The task for CdO (rock salt) is to find the share of O replaced by S that brings its shear modulus to 46 GPa, within 1 GPa, using PBEsol calculations in the unnamed plane-wave code. Of all possible settings, only 0, 25, 50, 75 and 100 % can be used in a run.

The search starts at 75 %, which gives 39 GPa. This falls short of the target, but a single result does not fix the direction, so the second calculation is placed at 50 %. It comes out at 42 GPa. Fitting a straight line to the last pair of runs points to about 17 %. At 25 %, the nearest setting on offer, the result is 46 GPa. This meets the tolerance. Search finished.

Every run mentioned above appears in the table below, in run order.

| share replaced (%) | shear modulus (GPa) |
|---|---|
| 75 | 39 |
| 50 | 42 |
| 25 | 46 |